At which pressure does the change in volume per atom of InNi2Sb (P2_1) reach -3.250 %, within 0.300 %? We answer this with LDA calculations in CP2K. Our choice is restricted to 3, 6, 9 and 12 GPa, because these are the only settings at which a run can be done.

Our first calculation is at 9 GPa. It gives -7.019 %. That is too low, and from a single run we cannot tell which way to go. A second run at 6 GPa gives -5.296 %. Fitting a straight line through the last two results gives about 2.4 GPa. The next run is at 3 GPa, as close as we can get, and it gives -3.338 %. Since this lies within the tolerance, we stop here.